**Searching among crystals of three elements for a target bulk modulus**

To find which of 8 crystals of three elements reaches a bulk modulus of 104.43 GPa within 6.00 GPa, the candidates are calculated one by one with SevenNet-l3i5 in SevenNet 0.13.0. Earlier calculations give the volume per atom of each candidate, as listed below.

```
candidate,volume per atom (Å³)
MnBe3Se4 (P-43m),19.67
ZrCrN2 (P4/mmm),10.94
NiPdPt2 (Pmmm),14.52
Hf5Nb3C8 (P4mm),12.14
NiAg2Sn (Pmn2_1),17.13
W3SeO12 (R-3),12.60
ScInO3 (R32),12.63
LuCo4P2 (P4_2/mnm),12.38
```

Earlier results for crystals of three elements show that those with a larger volume per atom mostly have a lower bulk modulus. This guides the choice among the candidates. With ZrCrN2 as the first candidate, the result is 227.29 GPa. To bring the value down, the next candidate is NiAg2Sn, whose volume per atom is larger at 17.13 Å³. The result is 104.38 GPa. The tolerance is satisfied, which identifies this crystal as the one the search was looking for.